**Which biaxial strain in the (0001) plane gives ZrWMo2N4 (P-3m1) the in-plane stress we want**

Goal: find the biaxial strain in the (0001) plane at which the in-plane stress of ZrWMo2N4 (P-3m1) is 13.144 GPa, give or take 1.000 GPa. The calculations are done with PBE in Quantum ESPRESSO. The available settings are -2.4, -1.2, +1.2 and +2.4 %, and no others can be run.

Our first run is at +1.2 %, with a result of 6.974 GPa. We know that more stretching needs more tensile stress. With the current value too low, that points toward +2.4 %, which comes out at 13.071 GPa. The target of 13.144 GPa is met within the tolerance, and the search ends here.